This search asks which of 11 films with (100) faces that contain oxygen reaches an ionisation energy of 6.76 eV, within 0.20 eV. The ionisation energy is computed for a single candidate at each step, with r2SCAN in the unnamed plane-wave code.

Here is the mean nearest-neighbour distance of each candidate, as found in earlier calculations.

```
candidate        crystal structure                    film  mean nearest-neighbour distance (Å)
Bi2SO2(100)                   Pnnm                   3.8 Å                                2.242
Li2ScInO4(100)               I-4m2                  10.6 Å                                2.106
Y2O3(100)                        –  11 Å, O at the surface                                2.220
Ga2O3(100)                    Pbcn                  14.7 Å                                1.911
Li3SbO4(100)                I4/mmm                  10.4 Å                                1.972
SnO2(100)                   rutile                   7.2 Å                                2.019
Ba2PdO3(100)                  Immm                   7.7 Å                                2.174
Sr3SiO(100)                   Pnma                  10.6 Å                                2.635
ZnAlNO(100)                 Pca2_1                  13.7 Å                                1.836
LaTaSiGeO8(100)              I-4m2                   3.5 Å                                1.765
Ta2O5(100)                    Cmmm                   3.9 Å                                1.876
```

Earlier results for films with (100) faces that contain oxygen show that those with a larger mean nearest-neighbour distance mostly have a lower ionisation energy. We use this to guide the choice. We start with Ta2O5(100), whose ionisation energy comes out as 7.08 eV. Since the result is above the target, we pick a crystal with a larger mean nearest-neighbour distance, namely Ga2O3(100) (1.911 Å). It gives 6.83 eV. That meets the target of 6.76 eV, and this crystal is the one we were after.